This search goes through 15 crystals of space group R-3m to find one with a transverse speed of sound of 2.501 km/s, within 0.090 km/s. The transverse speed of sound is calculated with r2SCAN in the unnamed plane-wave code, one candidate at a time.

Earlier calculations give the volume per atom of each candidate, listed in the table below.

```
candidate    volume per atom (Å³)
Ca3La3CdPb                  32.99
Ti2AsC                      13.40
Re2W3                       15.46
Ge2SeS3                     20.48
Nb2Mo3                      16.50
NaAsSe2                     23.05
TaPd                        16.32
Ga3AlN4                      9.09
Mn4GeTe5                    25.56
ScInN2                      11.99
AlAg                        16.42
La4Zr3HfO14                 14.33
Ti3Co4Pt                    12.60
AlGaCu2O4                   10.39
KBiO2                       17.42
```

What do earlier results for crystals of space group R-3m tell us? Mostly, a larger volume per atom goes together with a lower transverse speed of sound, and we will let this guide the choice.

The first candidate is Re2W3, and its transverse speed of sound comes out as 2.939 km/s.

That is too high, so next is a crystal with a larger volume per atom: KBiO2, at 17.42 Å³. It gives 2.469 km/s.

This is the crystal we were looking for, so the search is finished.